**Which biaxial strain in the (0001) plane gives CdHgTeS (R3m) the wanted mean nearest-neighbour distance**

This search sought the biaxial strain in the (0001) plane giving CdHgTeS (R3m) a mean nearest-neighbour distance of 2.6612 Å, within 0.0020 Å. All runs used PBE with VASP. Runs were possible only at -3, -1.5, 0, +1.5 and +3 %.

At 0 %, the first run gave 2.6508 Å. The value so far was too low. Since stretching a crystal usually moves its atoms apart, the next run used +3 %, which gave 2.6746 Å.

A linear estimate from the last two runs put the target near +1.3 %. The run at +1.5 %, the closest setting available, gave 2.6626 Å. The tolerance was met at this point, and the search for 2.6612 Å was complete.